Finding the biaxial strain in the (001) plane at which CaPd2As2 (I4/mmm) has the required mean nearest-neighbour distance

The aim is to find the biaxial strain in the (001) plane at which the mean nearest-neighbour distance of CaPd2As2 (I4/mmm) comes to 2.657 Å, within 0.001 Å, using PBEsol calculations in GPAW. Calculations can be carried out only at the following settings: 0, +1, +2 and +3 %.

The first run, at 0 %, gives 2.640 Å. Because stretching a crystal usually moves its atoms apart, a value that is too low indicates which side to search next. The choice is +1 %, giving 2.648 Å.

The last two runs, joined by a straight line, put the target near +2.1 %. +2 % is the closest available setting and gives 2.653 Å. From a linear estimate through the last two runs, the target lies near +2.8 %. The run at +3 %, the closest available, gives 2.657 Å. That result lies within the tolerance, so the search stops here after four runs.